# Tuning MoSi2 (I4/mmm) to a chosen entropy at 298 K by varying the pressure

This search asks which pressure gives MoSi2 (I4/mmm) an entropy at 298 K of 18.7 J/(K·mol of atoms), within 0.1 J/(K·mol of atoms). The calculations are done with PBEsol in VASP 6.6.1. Runs can be done at 0, 5, 10 and 15 GPa, but not at any setting in between or beyond.

The search begins at 0 GPa, with a result of 19.5 J/(K·mol of atoms). The first run used the setting at one end of the range, and its value came out too high. That leaves only settings on one side, so the next run uses 10 GPa. It gives 18.1 J/(K·mol of atoms). Drawing a straight line through the last two points puts the target near 5.7 GPa, so we run at 5 GPa, the closest setting available, and get 18.8 J/(K·mol of atoms). That meets the target of 18.7 J/(K·mol of atoms). The search is complete after three runs.